Search over pressure for a target volume per atom of HfC (rock salt)

For HfC (rock salt), the pressure is varied until the volume per atom comes to 11.59 Å³, within 0.06 Å³. The calculations use PBEsol in the unnamed plane-wave code. The choice of setting is restricted to -2, -1, 0, 0.9, 2.1, 4.5, 9, 15, 22.5 and 30 GPa.

The search begins at 0 GPa, which gives 12.22 Å³. The search moves to 0.9 GPa, because the value is too high and pressure lowers the volume per atom. At 0.9 GPa the result is 12.18 Å³.

The last two results, joined by a straight line, reach the target at about 14.17 GPa. At 15 GPa, the nearest available setting, the result is 11.58 Å³. This matches the target within tolerance. Three runs in total.